## Which of the crystals that contain tantalum has the wanted formation energy

Task: among 12 crystals that contain tantalum, find one with a formation energy of −0.694 eV/atom, within 0.100 eV/atom. The formation energy is calculated one candidate at a time with PBE in VASP. Already at hand is the mean atomic mass of every candidate:

```
candidate    structure  mean atomic mass (u)
Sr2TaBiO6       P4/mmm                  66.1
MgTa2Au           Pmmm                 145.8
TaNb6C7           R-3m                  58.7
Ta5NbC6           Cmmm                  89.1
TaNbO5            Cmmm                  50.6
Ti3Ta3C4N2        P4mm                  63.5
TaNbVN3             Pm                  61.1
Li3TaTe4O12         P1                  45.2
HfTaC2             R3m                  95.9
Ta4Al3Co8Ag     I4/mmm                  86.5
TaW2N3           P-62c                  98.4
TaAlO4             P-1                  45.3
```

In earlier results on crystals that contain tantalum, mean atomic masses and formation energies mostly rise together: a higher mean atomic mass, a higher formation energy. That guides the choice.

Sr2TaBiO6 comes first, with a formation energy of −2.311 eV/atom.

To bring the value up, the next candidate has a higher mean atomic mass: HfTaC2 (95.9 u). It returns −0.270 eV/atom.

A straight line through the last two results puts the target at a mean atomic mass of about 89.7 u. Closest among those left is Ta5NbC6 (89.1 u), which gives −0.647 eV/atom.

This is the crystal that was looked for.